Target volume per atom of NbSiC2 (P3m1): determination of the required biaxial strain in the (11-20) plane

Sought is the biaxial strain in the (11-20) plane at which NbSiC2 (P3m1) has a volume per atom of 12.26 Å³, within 0.03 Å³. Calculations with PET-OMat-S in UPET 0.3.1 are used. The settings available for runs are limited to -1.2, 0, +1.2 and +2.4 %.

The first run, at 0 %, gives 12.45 Å³. It is known that stretching a crystal usually gives it more volume. With the current value too high, -1.2 % was therefore chosen next, and 12.25 Å³ was obtained. Since the target is reached within the tolerance, the search is complete.